## Selecting from crystals that contain scandium by volume per atom

Target: a volume per atom of 21.4 Å³ ± 0.8 Å³, sought among 12 crystals that contain scandium. Each candidate is a separate PET-OMat-S calculation in UPET.

For reference, the mean atomic mass of every candidate is given below.

```
candidate,structure,mean atomic mass (u)
NaSc3HgSb2As2,Cmm2,84
ScAl2In3N6,Cm,44
SrSc2TiO6,R32,32
BaScGa8,C2/m,74
LuScAlN3,I4mm,48
Sc3AlInN5,I4mm,35
LiScZn2O4,P4/mmm,31
Ba4Y2ScAlSe10,Cm,88
ScAlO3,cubic perovskite,24
ScAlIn2As4,P3m1,75
Sc3AlInN5,Cm,35
YScSi2O7,C2,27
```

The choice was guided by earlier results for crystals that contain scandium: where the mean atomic mass is higher, the volume per atom is mostly larger as well.

1. Starting with LiScZn2O4, the calculated volume per atom is 11.2 Å³.
2. Too low. Moving to a higher mean atomic mass, the search takes LuScAlN3, at 48 u, which returns 11.4 Å³.
3. The value is below the target, so ScAlIn2As4 is chosen for its higher mean atomic mass of 75 u. Its result is 27.9 Å³.
4. As the result exceeds the target, the next candidate has a lower mean atomic mass. BaScGa8 (74 u) yields 21.0 Å³.

As this is close enough to the target of 21.4 Å³, no further crystals were examined.